Screening of crystals that contain oxygen for a target minimum direct gap

Target: a minimum direct gap of 1.29 eV, within 0.10 eV, among 12 crystals that contain oxygen. Each candidate is calculated in turn with LDA in CP2K.

Values of formation energy from earlier calculations are given for each candidate in the table below.

```
candidate   structure  formation energy (eV/atom)
ScGaO3           C2/m                      -2.957
CdSnO2         P2_1/m                      -1.196
Al2GaInO6       P-6m2                      -2.285
Sc2O3             R-3                      -3.857
ScAlO3            R3c                      -3.629
Ge3SnO8          C2/m                      -1.931
Si2GeSnO8       P-4m2                      -2.220
ZnCdSn4O10       Amm2                      -1.662
In4SiSnO10       Amm2                      -1.942
TiSnO4           Cmmm                      -2.610
ZrZnO3            R3c                      -2.855
ZrO2           rutile                      -3.738
```

Among crystals that contain oxygen, a higher formation energy has mostly gone with a smaller minimum direct gap in earlier results. The choice is guided by this.

In4SiSnO10 is calculated first. Its minimum direct gap comes out as 1.57 eV. Above target, so the next candidate has a higher formation energy: ZnCdSn4O10 at -1.662 eV/atom, giving 1.03 eV. A straight line through the last two results puts the target at a formation energy of about -1.797 eV/atom. Of those left, Ge3SnO8 comes nearest (-1.931 eV/atom) and gives 1.57 eV. Between -1.931 eV/atom and -1.662 eV/atom is where the formation energy of the wanted crystal is expected to lie, according to the results obtained and the rule followed. No untried candidate is found there, so the search is ended without a match. Of the crystals computed, ZnCdSn4O10 came closest, at 1.03 eV. In total, three runs were made.